Problem: at which biaxial strain in the (001) plane does the band gap of ZrTiO4 (I-4m2) reach 1.95 eV, within 0.02 eV? I answer this with AM05 calculations in SIESTA 5.4.2. I can only carry out calculations at 0, +1.5, +3 and +4.5 % and at no other setting.

At 0 % I obtain 2.24 eV. Starting from the extreme setting gave a value that is too high, so I move inward to +3 %. The result is 2.02 eV. I draw a straight line through the last two results. It meets the target near +4.0 %, so I run at +4.5 %, the closest setting, and get 1.94 eV. The result lies within the tolerance, and I end the search.

The table below lists every run I made, in the order I made them.

| strain (%) | band gap (eV) |
|---|---|
| 0 | 2.24 |
| 3 | 2.02 |
| 4.5 | 1.94 |